# Determination of the biaxial strain in the (0001) plane that gives MgCdNF (P3m1) a specified maximum zone-centre phonon frequency without LO shift

Calculations with PET-OMat-S in UPET are used to find the biaxial strain in the (0001) plane that brings the maximum zone-centre phonon frequency without LO shift of MgCdNF (P3m1) to 549.9 cm⁻¹ within 2.0 cm⁻¹. Only the following settings can be evaluated: -1.5, 0, +1.5 and +3 %.

A first calculation at +3 % yields 529.0 cm⁻¹.

The first run, at the extreme setting, fell short of the target. The search is thus confined to one side, and the next run, at 0 %, gives 549.4 cm⁻¹.

This meets the tolerance, and the search is complete after two runs.